Searching crystals that contain oxygen for a wanted Young's modulus

The question was which of 8 crystals that contain oxygen had a Young's modulus of 113.16 GPa, within 8.00 GPa. We calculated the Young's modulus one candidate at a time, with MACE-MPA-0 in MACE. We started from earlier results. The table gives the volume per atom for each candidate.

```
candidate   structure  volume per atom (Å³)
Ti3TaO8          P2/m                11.138
SrSiGePbO6       Pmmm                11.073
Tl2CdSe2O6       R-3m                17.916
MgZnRh4O8       F-43m                11.585
TiO2         fluorite                 9.396
Sc2PbB2O7         R32                17.187
VSiO4          I4_1md                 9.135
Zn4CdO5           R3m                13.246
```

Among crystals that contain oxygen, a larger volume per atom had mostly gone with a lower Young's modulus in earlier results. We used this to choose.

1. TiO2 was calculated first. The Young's modulus was 226.16 GPa.
2. Too high. The next candidate needed a larger volume per atom. Zn4CdO5 had 13.246 Å³ and gave 92.11 GPa.
3. This was too low. We picked MgZnRh4O8, with a smaller volume per atom of 11.585 Å³. The result was 112.38 GPa.

This was the one. It met the target of 113.16 GPa, and the search ended after three runs.